For Si (diamond), which thickness of a hydrogen-capped film with (001) faces gives an ionisation energy of 6.2 eV? Within 0.1 eV is close enough. Calculations with HSE06@PBE in GPAW will tell. The calculations used structures already relaxed with a different method, PBEsol. Calculations can be run at 4.1, 9.5, 14.9 and 20.4 Å, and at no other setting.

We start at 14.9 Å. The result is 5.2 eV.

That is too low. One run cannot show which way to go, so we try a second setting, at 9.5 Å. It gives 5.5 eV.

Closer, but not there yet. Going further, to 4.1 Å, gives 6.1 eV.

The result falls within the tolerance. No further runs are needed.